The question addressed here is at which strain along [001] under uniaxial stress the maximum zone-centre phonon frequency without LO shift of TaAl (P4/mmm) comes to 278 cm⁻¹, allowing a deviation of 1 cm⁻¹. Calculations with PET-OMat-S, run in UPET 0.3.1, are used to answer it. Calculations in this data set can be run only at -1, 0, +1 and +2 %, and no intermediate settings are available.

At 0 %, the starting point, the calculation yields 296 cm⁻¹. This is too high, and a single run does not show which way to move, so a second run is made at +2 %, which gives 277 cm⁻¹. The result falls within the tolerance around the target 278 cm⁻¹, which ended the search after two runs. Between the runs, exactly 278 cm⁻¹ would correspond to about +1.89 %, as estimated by interpolation.